Of 9 crystals of four elements, one is sought whose maximum zone-centre phonon frequency without LO shift is 293.68 cm⁻¹, within 10.00 cm⁻¹. Runs use PET-MAD-S 1.6+D3(BJ) in UPET 0.3.1, one candidate after another. The table lists the mean nearest-neighbour distance for each candidate, taken from earlier calculations.

```
candidate    structure  mean nearest-neighbour distance (Å)
YAlInN3           P3m1                               2.2280
GaIn3Se2S2        P3m1                               2.5424
Rb4TiPtBr12      P-3m1                               2.7444
Cu2HgSiS4        I-42m                               2.2291
AlGa2Sb2As        Imm2                               2.5592
Ca2CdSnCl8        P4mm                               2.6949
CsRbSnF6          P3m1                               2.2040
ZrSn3Se4S4        P3m1                               2.6289
Ga3In2SbAs4      I-4m2                               2.5323
```

For crystals of four elements, earlier results link a larger mean nearest-neighbour distance with a lower maximum zone-centre phonon frequency without LO shift in most cases. That trend steers the choice of candidate.

The first candidate is ZrSn3Se4S4, with a maximum zone-centre phonon frequency without LO shift of 351.97 cm⁻¹. Too high. The next candidate should have a larger mean nearest-neighbour distance, so Ca2CdSnCl8 (2.6949 Å) is tried. It gives 325.79 cm⁻¹. That is too high, so next comes a crystal with a larger mean nearest-neighbour distance: Rb4TiPtBr12, at 2.7444 Å. It gives 286.18 cm⁻¹. This is the crystal that was looked for, so the search ends here.